This search looks among 11 crystals of space group Pmc2_1 for one with a Debye temperature of 175.4 K, within 10.0 K. Candidates are calculated one by one with MACE-MPA-0 in MACE. The following table lists the candidates with their mean atomic mass, known beforehand.

```
candidate  mean atomic mass (u)
ScNbO4                       34
SrSc2NbO6                    37
Ti2SiGe                      49
ZrGeO4                       38
Mg2AgBiO4                    54
Zn2AgBiO4                    64
LuNbO4                       55
Zn3WN4                       55
CoIrSi2                      77
AlCdNO                       42
AlGaBi2                     129
```

For crystals of space group Pmc2_1, earlier results link the mean atomic mass and the Debye temperature. A higher mean atomic mass mostly means a lower Debye temperature. The choice of candidates follows this rule.

First, LuNbO4 is calculated. The result is 421.6 K.

This is too high, so the next candidate has a higher mean atomic mass: AlGaBi2, with 129 u. It gives 169.0 K.

The value fits the target within the tolerance. The search ends after two runs.